This search goes through 8 crystals that contain indium to find one with a minimum optical phonon frequency of 107 cm⁻¹ within 3 cm⁻¹. Candidates are calculated one by one using PBE+D4 in VASP.

Earlier calculations give the volume per atom for each of the candidates, as listed below.

```
candidate	structure	volume per atom (Å³)
InBP2	P-4m2	17.51
AlInSbAs	Pmm2	28.53
In2TeSe	R3m	32.12
GaInSe3	R3m	25.28
InAlSb2	P-4m2	31.83
CaIn2Si2	P4mm	27.20
GaInN2	P-4m2	13.43
In2SeS	P-6m2	27.60
```

For crystals that contain indium, earlier results suggest that the volume per atom and the minimum optical phonon frequency move in opposite directions: a larger volume per atom mostly means a lower minimum optical phonon frequency. The choice of candidate follows this rule.

First we calculate In2SeS and get 20 cm⁻¹. The value is below the target, so we go to a smaller volume per atom. GaInN2, with 13.43 Å³, gives 144 cm⁻¹. The last two results give a linear estimate of about 17.66 Å³ for the volume per atom. Of the crystals still left, InBP2 is closest at 17.51 Å³. Its result is 106 cm⁻¹. Its value is close enough to 107 cm⁻¹, which makes it the crystal we wanted. The search took three runs.